## A hunt through crystals of four elements for a target band gap

Among 12 crystals of four elements, we calculate the band gap of one candidate at a time with HSE06@PBE in GPAW 26.7.0, looking for one within 0.100 eV of 5.657 eV. Before these calculations, the structures had been relaxed with PBEsol.

Each candidate's mean atomic mass is known in advance, as the table shows:

```
candidate,structure,mean atomic mass (u)
ZrHfN2O,Cm,63
NaLiTa2O6,Pmm2,49
Zn4TeSeS2,Pmm2,67
Mg3Zn3Te2Se4,Cm,70
RbLaHf2O6,P4/mmm,68
Rb2LiRhBr6,P-3m1,76
In2SiSnO7,Cm,44
LaYH6O6,P-6,24
LaLuAl2O6,I-42m,46
MgZnCdS3,C222_1,50
LaBi2ClO4,P4/mmm,82
ZrSi3Ge2N8,C2,31
```

Past results for crystals of four elements point the way, since a higher mean atomic mass in these crystals has mostly come with a smaller band gap. The search begins with RbLaHf2O6, giving 5.172 eV. Since the value falls short, we look for a lower mean atomic mass and choose ZrHfN2O, with 63 u. Its result is 3.081 eV. Contrary to the rule of thumb, ZrHfN2O takes us further from the target. The mean atomic mass is clearly not the whole story, but the search continues. Since the value falls short, we look for a lower mean atomic mass and choose LaYH6O6, with 24 u. Its result is 5.632 eV. This is the crystal we were looking for.